For GaAlAs2 (P3m1), the biaxial strain in the (0001) plane giving a volume per atom of 22.5 Å³ (within 0.1 Å³) is determined by a series of PBEsol runs in VASP. No settings other than -2.4, -1.6, -0.8 and 0 % were considered in the runs.

Starting at 0 %, a value of 22.8 Å³ is obtained. It is known that stretching a crystal usually gives it more volume. As the current value is too high, -0.8 % is run next and gives 22.5 Å³. This is within the tolerance, and the search is ended.